The task was to find which of 10 crystals that contain platinum had a density of states near the Fermi level of 0.651 states/eV per atom, within 0.030 states/eV per atom. The density of states near the Fermi level was calculated with r2SCAN in GPAW 26.7.0 for one candidate at a time. Earlier calculations had given the mean nearest-neighbour distance for each candidate, as shown in the following table.

<table>
<tr><th>candidate</th><th>structure</th><th>mean nearest-neighbour distance (Å)</th></tr>
<tr><td>PtSiPb</td><td>half-Heusler</td><td>2.74</td></tr>
<tr><td>PtRh</td><td>R-3m</td><td>2.74</td></tr>
<tr><td>Pt2SiGe</td><td>Pmn2_1</td><td>2.45</td></tr>
<tr><td>PtW</td><td>Pmma</td><td>2.74</td></tr>
<tr><td>PtRu3</td><td>Imm2</td><td>2.65</td></tr>
<tr><td>LaPt2B2C</td><td>I4/mmm</td><td>1.96</td></tr>
<tr><td>NiPtIr2Si4</td><td>Pm</td><td>2.38</td></tr>
<tr><td>LiY2Pt</td><td>Heusler</td><td>3.05</td></tr>
<tr><td>PtSn2</td><td>fluorite</td><td>2.81</td></tr>
<tr><td>CoNiPtSi6</td><td>Imm2</td><td>2.33</td></tr>
</table>

Earlier results showed a trend for crystals that contain platinum: those with a larger mean nearest-neighbour distance mostly had a higher density of states near the Fermi level. This guided which candidate was tried. For the first candidate, CoNiPtSi6, the density of states near the Fermi level was 0.136 states/eV per atom. To bring the value up, a candidate with a larger mean nearest-neighbour distance was needed. The choice was PtRu3, at 2.65 Å, and its result was 1.062 states/eV per atom. From a straight line through the last two results, the target corresponded to a mean nearest-neighbour distance of about 2.51 Å. Among the candidates left, Pt2SiGe was nearest at 2.45 Å. Its result was 0.223 states/eV per atom. In total, three runs were made. Judging from the results and the rule used for the search, the mean nearest-neighbour distance of the wanted crystal was expected to lie between 2.45 Å and 2.65 Å. None of the remaining candidates had a mean nearest-neighbour distance in this range, so the search ended there. The closest value had been 1.062 states/eV per atom, obtained for PtRu3.